Runs with LDA in the unnamed plane-wave code were carried out on MoSe2 (P6_3/mmc) to find the biaxial strain in the (0001) plane that gives a minimum direct gap of 1.37 eV, within 0.02 eV. Calculations can be carried out only at the following settings: -1.5, -0.75, 0, +0.75 and +1.5 %.

A first run was made at 0 %, giving 1.52 eV. This value is too high, and from a single run the direction of the correction cannot be told, so a second run was made at +0.75 %. It gave 1.44 eV. According to a straight line through the last two points, the target lies at about +1.41 %. A run at the nearest setting, +1.5 %, yielded 1.37 eV. The tolerance is met, so the search is ended here.